This section locates, by PBEsol+D3(BJ) calculations in GPAW, the pressure for which the minimum direct gap of ZnGeO3 (R-3) equals 2.57 eV within 0.01 eV. The calculations start from structures previously relaxed with PBEsol. Calculations are available only at 0, 1.5, 3 and 4.5 GPa.

The first run, at 1.5 GPa, gives 2.51 eV.

The value is too low. One run cannot indicate the direction, so we add a second run at 4.5 GPa, which gives 2.63 eV.

The linear estimate from the last two runs places the target near 3.0 GPa. We run at 3 GPa, the closest available setting, and obtain 2.57 eV.

This result lies within the tolerance, which ends the search after three runs.

For reference, the table gives all runs in the sequence in which they were performed.

```json
[
  {"pressure (GPa)": 1.5, "minimum direct gap (eV)": 2.51},
  {"pressure (GPa)": 4.5, "minimum direct gap (eV)": 2.63},
  {"pressure (GPa)": 3, "minimum direct gap (eV)": 2.57}
]
```